**Screening of crystals that contain bismuth for a target minimum direct gap**

Which of 15 crystals that contain bismuth has a minimum direct gap of 3.6 eV, within 0.1 eV, is determined by calculating the minimum direct gap for one candidate at a time with PBE0@PBE in GPAW. The geometries used here were obtained from an earlier relaxation with r2SCAN.

For every candidate, the mean atomic mass is available in advance, as listed here.

\begin{tabular}{lr}
\hline
candidate & mean atomic mass (u) \\
\hline
Bi5Sb3S12 (Pm) & 89.7 \\
AgBiI4 (Imma) & 137.4 \\
TaPb2BiO6 (R-3) & 90.0 \\
Y3BiSe2O4 (Amm2) & 69.8 \\
Ca2TaBiO6 (C2/m) & 56.6 \\
Na2BiSbO6 (R3) & 47.3 \\
TaSn2BiO6 (R-3) & 72.3 \\
NaSn2BiO6 (P4mm) & 56.5 \\
Bi3AsSe3 (R3m) & 134.1 \\
BiSI (Pnma) & 122.6 \\
TlBiS2 (R-3m) & 119.4 \\
Cs2RbBiCl6 (Fm-3m) & 77.3 \\
Cs2AgBiCl6 (Fm-3m) & 79.5 \\
Ca2TaBiO6 (Amm2) & 56.6 \\
Bi5Sb3Se12 (Pm) & 117.9 \\
\hline
\end{tabular}

The choice is guided by earlier results for crystals that contain bismuth, in which a higher mean atomic mass mostly came with a smaller minimum direct gap.

For BiSI, the first candidate, a minimum direct gap of 3.3 eV is obtained.

With the result too low, Bi5Sb3Se12 is calculated next, as its mean atomic mass of 117.9 u is lower. The value obtained is 2.1 eV.

A step away from the target is seen for Bi5Sb3Se12, against the rule of thumb. The mean atomic mass is thus not all that matters. The search is resumed. As the last value lies below the target, Cs2AgBiCl6, with a lower mean atomic mass of 79.5 u, follows. It yields 4.6 eV.

From a straight line through the two most recent points, a mean atomic mass of about 94.9 u is expected to meet the target. Among those left, TaPb2BiO6 (90.0 u) is nearest, and its result is 3.6 eV.

This result is close enough to 3.6 eV, and the crystal is taken as the one sought. In total, four runs were made.